### A target mean nearest-neighbour distance among crystals that contain iron

This search goes through 14 crystals that contain iron to find a mean nearest-neighbour distance of 2.1202 Å, within 0.0200 Å. One candidate is calculated at a time, using PBEsol in VASP. The mean atomic mass of every candidate is known beforehand:

| candidate | structure | mean atomic mass (u) |
|---|---|---|
| CaLa2FeO6 | R-3 | 47.0 |
| FeMo2B2 | P4/mbm | 53.9 |
| Fe4SeS5 | C2 | 46.3 |
| MnFePd5Pt | Pmmm | 104.7 |
| Fe3CoNi4 | Pm | 57.7 |
| FeCo3 | C2/m | 58.2 |
| Fe9NiSn2 | Cmmm | 66.6 |
| AlFeAs2O6 | C2/m | 32.9 |
| MnFe2CoNi2Pd2 | Pmmm | 69.5 |
| LiLa2FeO6 | R-3 | 43.7 |
| FeMoB | P-62m | 54.2 |
| FeNiSb | half-Heusler | 78.8 |
| Sr2FeMoO6 | Fm-3m | 42.3 |
| MnFe3NiPt | Pm | 79.4 |

Earlier results for crystals that contain iron show that those with a higher mean atomic mass mostly have a larger mean nearest-neighbour distance. This guides the choice of the next candidate. The first candidate is CaLa2FeO6. Its mean nearest-neighbour distance comes out as 2.0187 Å. The result is below the target. A crystal with a higher mean atomic mass is next, FeMoB at 54.2 u, and it gives 2.2184 Å. A linear estimate through the last two points gives a mean atomic mass of about 50.7 u. The nearest candidate still untried is FeMo2B2, at 53.9 u, and it gives 2.1147 Å. That matches the target of 2.1202 Å, so this is the crystal sought. The search stops here.